Among 11 crystals that contain tellurium, a crystal with a formation energy of -1.79 eV/atom, within 0.02 eV/atom, is sought. The candidates are calculated individually with PET-MAD-S 1.6 in UPET. Known values of mean atomic mass for the candidates are listed in the following table.

| candidate | mean atomic mass (u) |
|---|---|
| Cu2HgGeTe4 (Ama2) | 113.84 |
| NaYTeSe (R3m) | 79.62 |
| Cd6TeSe3S2 (P3m1) | 91.92 |
| AlGaAg2Te4 (I-4) | 102.86 |
| SnPb4Te3SeS (Imm2) | 144.13 |
| Hg3Te2Se (I-4m2) | 155.99 |
| In2Cu2Te2SeS (P1) | 90.37 |
| Mg2Zn3BeTe6 (P3m1) | 84.95 |
| Bi2Sb2Te5Se (Pm) | 137.85 |
| SnPbTeSe (R3m) | 133.12 |
| ZnCd4Te5 (R3m) | 115.30 |

Earlier results for crystals that contain tellurium show that those with a higher mean atomic mass mostly also have a higher formation energy. This relation guides the choice of the next candidate.

Calculation begins with SnPb4Te3SeS, which gives -0.51 eV/atom.

Being too high, the last result points to a lower mean atomic mass. NaYTeSe, with 79.62 u, is calculated next and gives -1.80 eV/atom.

Since the value is sufficiently close to the target of -1.79 eV/atom, this is the crystal that was being looked for. The search required two runs.